Among 12 crystals of three elements, we look for an effective hole mass of 0.71 mₑ. A deviation of up to 0.06 mₑ is accepted. Candidates are calculated one by one with LDA, using VASP. Geometry: relaxed with PBE+D3(BJ) before the calculations shown here. We already know the minimum direct gap of every candidate from earlier calculations. Here they are.

```
candidate  structure  minimum direct gap (eV)
SnSb2O6           R3                    1.901
HfPtS4          P2/m                    0.798
HfSn4S10        C2/m                    0.865
AlB5N6           R32                    3.670
ZrSn3S8         P2/m                    0.762
PtSnS4          P2/m                    0.979
Sb2Br3Cl3         Pm                    2.820
W3MoS8          Imm2                    1.495
Sn3Se2S4       P-3m1                    1.003
MoTeSe           R3m                    1.388
Sn3Se2S4        P3m1                    1.017
Mo4Te3Se5         Pm                    0.842
```

Among crystals of three elements, earlier results link minimum direct gap and effective hole mass: those with a larger minimum direct gap mostly have a larger effective hole mass. This helps us pick.

The first candidate is PtSnS4. Its effective hole mass comes out at 0.46 mₑ. This is too low. So the next crystal should have a larger minimum direct gap. We take MoTeSe, with minimum direct gap 1.388 eV. It gives 1.06 mₑ. A straight line through the last two results reaches the target at a minimum direct gap near 1.149 eV. The closest candidate still left is Sn3Se2S4 (P3m1) (1.017 eV), which gives 0.67 mₑ. This is the crystal we wanted. It took three runs.